We search 12 iron-doped crystals that contain aluminium for a change in volume per atom of -0.78 %. The tolerance is 0.05 %. Candidates are calculated one after the other with PBE in the unnamed code.

For each candidate, the distance to the site's neighbours is known from earlier calculations. The values are as follows.

| candidate | crystal structure | defect | mean distance to neighbours (Å) |
|---|---|---|---|
| Al3Ga2InN6 | P1 | Fe-doped, cell of 36 atoms | 1.992 |
| TiTaAl4 | Amm2 | Fe-doped, cell of 36 atoms | 2.797 |
| V2AlO4 | I4_1/amd | Fe-doped, cell of 28 atoms | 2.123 |
| Al10WMo | P312 | Fe-doped, cell of 48 atoms | 2.741 |
| Al3NiCu2 | P2/m | Fe-doped, cell of 24 atoms | 2.522 |
| MnAl2O4 | spinel | Fe-doped, cell of 56 atoms | 1.995 |
| Al13Os4 | C2/m | Fe-doped, cell of 34 atoms | 2.701 |
| Al3BN4 | Cmc2_1 | Fe-doped, cell of 48 atoms | 1.944 |
| Al4CuIr | R-3m | Fe-doped, cell of 24 atoms | 2.449 |
| Al3Cu2PtIr2 | Cmm2 | Fe-doped, cell of 32 atoms | 2.677 |
| Al3NiCu | P3m1 | Fe-doped, cell of 45 atoms | 2.547 |
| AlGa2As3 | Imm2 | Fe-doped, cell of 30 atoms | 2.428 |

The choice follows a trend from earlier results for iron-doped crystals that contain aluminium: where the distance to the site's neighbours is larger, the change in volume per atom is mostly smaller.

1. We start with Fe-doped Al13Os4. It gives -0.46 %.
2. Since the value is too high, we try Fe-doped TiTaAl4. Its distance to the site's neighbours of 2.797 Å is larger. The result is -0.81 %.

This crystal matches the target of -0.78 %. No further candidates are needed.